Which biaxial strain in the (110) plane gives the wanted isotopically pure lattice thermal conductivity at 300 K for SiC (zinc blende)

This search looks for the biaxial strain in the (110) plane that gives SiC (zinc blende) an isotopically pure lattice thermal conductivity at 300 K of 509.2 W/(m K). The tolerance is 4.0 W/(m K). Each run uses PET-MAD-S 1.6 in UPET. Only 0, +0.5, +1 and +1.5 % can be used. Other settings are not available for runs.

The first run is at 0 %. It gives 536.8 W/(m K). No setting lies past the one used first. That first value was too high. The search can therefore move in one direction only. It moves to +0.5 %, which gives 508.0 W/(m K). The target is met. The search ends here, after two runs.